The question here is at which biaxial strain in the (001) plane the mean nearest-neighbour distance of MgZnSiO4 (Imma) reaches 1.8711 Å, within 0.0005 Å. We answer it with MACE-MPA-0 calculations in MACE 0.3.16. Only the settings -1.6, -0.8, 0, +0.8 and +1.6 % can be computed, and the search is restricted to these values.

A first run at 0 % yields 1.8686 Å. The result so far is too low, and stretching a crystal usually moves its atoms apart. On that basis the search continues with +0.8 %, which returns 1.8710 Å. This is within the tolerance, so the search ends here.